Among 14 crystals that contain arsenic, we are looking for one with a mean nearest-neighbour distance of 3.127 Å, within 0.010 Å. We compute the mean nearest-neighbour distance for one crystal after another, using optB88-vdW in SIESTA 5.4.2.

To guide the choice we have the mean atomic mass for all candidates, as listed here.

| candidate | structure | mean atomic mass (u) |
|---|---|---|
| BaCu2As2 | I4/mmm | 82.85 |
| AgHgAsS3 | Cc | 79.93 |
| In4Sb3As | P-43m | 112.44 |
| InAs | zinc blende | 94.87 |
| In3As2N | P3m1 | 84.72 |
| Zn4As2S | P4/mmm | 63.35 |
| In4SbAs2P | P3m1 | 95.23 |
| Mn2AsBr | P3m1 | 66.18 |
| Al2GaAsP2 | P3m1 | 43.43 |
| AsF5 | P6_3/mmc | 28.32 |
| Mg3As2 | C2/m | 44.55 |
| AlGa2SbAs2 | I-4m2 | 73.01 |
| TiSnAs2Se2 | Imm2 | 79.06 |
| Pb2SbAsTe5 | P3m1 | 138.79 |

We can use a trend from earlier results: among crystals that contain arsenic, the mean atomic mass and the mean nearest-neighbour distance mostly rise together. So when the mean nearest-neighbour distance should be larger, we pick a candidate whose mean atomic mass is higher.

Our first choice is Mg3As2, and we get 2.690 Å. This is below the target. The next crystal is In3As2N, whose mean atomic mass of 84.72 u is higher. It gives 2.446 Å. In3As2N doesn't follow the rule of thumb, since its result lies further from the target. So there is more to it than the mean atomic mass. With the value below the target, Pb2SbAsTe5 is tried next for its higher mean atomic mass of 138.79 u. The result is 3.132 Å. This result is close enough to 3.127 Å, which makes it the crystal we were after.